Target: a minimum direct gap of 0.797 eV for NbS3 (P-1), within 0.005 eV. Setting varied: biaxial strain in the (001) plane. Method: SCAN+rVV10 in VASP. Structure relaxation was done with HSE06+D3 prior to the calculations listed here. The data set covers -1.6, -0.8, 0, +0.8 and +1.6 % and no other settings.

Run 1 is at 0 %. The result is 0.845 eV. Too high. A single run gives no direction, so we try −0.8 %. The result is 0.866 eV. Drawing a straight line through the last two results puts the target near +1.83 %. The closest setting we can use is +1.6 %. The result is 0.797 eV. This is within the tolerance. The search ends here.